For AlIn2N3 (P3m1), we look for the biaxial strain in the (10-10) plane that gives a mean nearest-neighbour distance of 2.0433 Å, accepting a deviation of 0.0010 Å. The runs are done with SevenNet at the SevenNet-0+D3(BJ) level. Each run must use one of the settings -2, -1, 0, +1 and +2 %. Other settings are not available.

The starting point is 0 %, with a result of 2.0296 Å.

Known from physics: stretching a crystal usually moves its atoms apart. With the current value too low, the search moves to +2 % and obtains 2.0431 Å. The result is within the tolerance, which completes the search. In total we made two runs.